Among 14 crystals that contain tungsten, we seek one with an elastic constant C13 of 197 GPa ± 8 GPa, computing candidates in turn with MACE-MPA-0 using MACE 0.3.16. The volume per atom of each candidate is known from earlier calculations, as listed below.

| candidate | structure | volume per atom (Å³) |
|---|---|---|
| TaWSi2 | P4/mmm | 15.71 |
| TaWC2 | P4/mmm | 10.80 |
| TiCr2WC2 | P4mm | 10.84 |
| TaNbW2 | P4/mmm | 17.09 |
| Ta3Al5W2 | P4/mmm | 16.15 |
| WO3 | P4/nmm | 14.46 |
| WMoGeC | P3m1 | 12.79 |
| TaWGe2 | P4/mmm | 17.11 |
| Al10WMo | P312 | 15.14 |
| HfVWC2 | R3m | 12.04 |
| Nb2WCN2 | P3m1 | 10.74 |
| Ru4WMo3 | P-6m2 | 14.93 |
| TiAl3Co3W | R-3m | 13.17 |
| TiNbWC3 | P3m1 | 10.61 |

Earlier results show that crystals that contain tungsten with a larger volume per atom mostly have a lower elastic constant C13. The selection follows this trend. For TiNbWC3, the first candidate, the elastic constant C13 is 239 GPa. To lower the result, the next candidate has a larger volume per atom: HfVWC2 at 12.04 Å³, yielding 190 GPa. This crystal fulfils the requirement, and the search is complete after two runs.